For AlGaAsP (R3m), the share of P replaced by Sb is sought at which the density comes to 3.9 g/cm³ (within 0.1 g/cm³). The runs use PBEsol in VASP. The accessible settings are limited to 0, 33.3, 66.7 and 100 %.

The first run, at 66.7 %, gives 4.5 g/cm³.

The result exceeds the target. A second run, at 100 %, shows the direction and gives 4.7 g/cm³.

Since the last step led away from the target, the search turns to 33.3 %, which gives 4.2 g/cm³.

The step helped but did not reach the target. A run further on, at 0 %, yields 3.9 g/cm³.

This matches the target of 3.9 g/cm³ within the tolerance, so the search ends after four runs.